The question here is at which pressure the minimum direct gap of Sr2ZrPbO6 (P4/mmm) reaches 1.48 eV, within 0.02 eV. We answer it with PBEsol calculations in VASP 6.6.1. The available settings are limited to 0, 1.5, 3 and 4.5 GPa.

At 0 GPa, the first calculation yields 1.27 eV. The value from the first run, made at one end of the range of settings, is too low. The remaining candidates all lie on one side of it. Taking 1.5 GPa next, we get 1.36 eV. The last two runs, joined by a straight line, put the target at roughly 3.5 GPa. At 3 GPa, the closest setting to that, the result is 1.45 eV. The step was in the right direction, so we keep going and run at 4.5 GPa. The result is 1.53 eV. Here the search finds no suitable setting. Neighbours 3 GPa and 4.5 GPa give results on either side of 1.48 eV, and both are outside the tolerance. The best we can do is 3 GPa, at 1.45 eV. Interpolating in a straight line between the two results, the target would be reached at about 3.6 GPa.